Screening crystals of space group R-3m for a target minimum direct gap

The task is to find, among 9 crystals of space group R-3m, a crystal with a minimum direct gap of 3.57 eV to within 0.10 eV. Each candidate is calculated in turn with G0W0@HSE06 in VASP 6.6.1. The calculations start from structures that had already been relaxed with r2SCAN.

The following table collects the mean atomic mass, which is known in advance for all candidates.

```
candidate	mean atomic mass (u)
GaInN2	53.1
CaZrN2	39.8
ScGaN2	35.7
CdCN2	38.1
ZrPbN2	81.6
YGaN2	46.7
GaAlN2	31.2
BP	20.9
SrZrN2	51.7
```

For crystals of space group R-3m, earlier results indicate that the minimum direct gap is mostly smaller where the mean atomic mass is higher, and the search made use of this. The first candidate is SrZrN2, whose minimum direct gap comes out as 1.66 eV. The value falls short of the target, so the next candidate has a lower mean atomic mass. This is BP, with 20.9 u, and it gives 3.50 eV. Its value matches the target of 3.57 eV within the tolerance, so this crystal is the one the search was looking for.